**BaHfAl2O6 (P4/mmm): setting the mean nearest-neighbour distance by varying the pressure**

At which pressure does the mean nearest-neighbour distance of BaHfAl2O6 (P4/mmm) come to 1.996 Å, within 0.001 Å? This was determined from CHGNet 0.3.0 calculations in the chgnet package. Runs can only be performed at the following settings: 0, 2.5, 5 and 7.5 GPa.

A first calculation was made at 0 GPa, giving 2.011 Å. The value so far is too high. Since pressure usually brings the atoms closer together, the next run uses 2.5 GPa, which gives 2.004 Å. A straight line through the last two runs reaches the target at about 5.4 GPa. The nearest available setting is 5 GPa, which gives 1.997 Å. The result is close enough to the target of 1.996 Å, and three runs were needed in total.